The task is to find the biaxial strain in the (0001) plane at which ZrNCl (R-3m) has an effective hole mass of 0.78 mₑ, within 0.01 mₑ, using r2SCAN+D3(BJ) calculations in VASP 6.6.1. The search is confined to -4.5, -3, -1.5 and 0 %, as these are the only settings at which runs can be made.

At 0 %, the starting point, the result is 0.96 mₑ.

With the first run at a limit of the range and its value too high, the remaining candidates all lie on one side. Trying -3 % next gives 0.81 mₑ.

That was a move in the right direction, only too short. A run further on, at -4.5 %, yields 0.78 mₑ.

That is within the tolerance, so the search ends after three runs.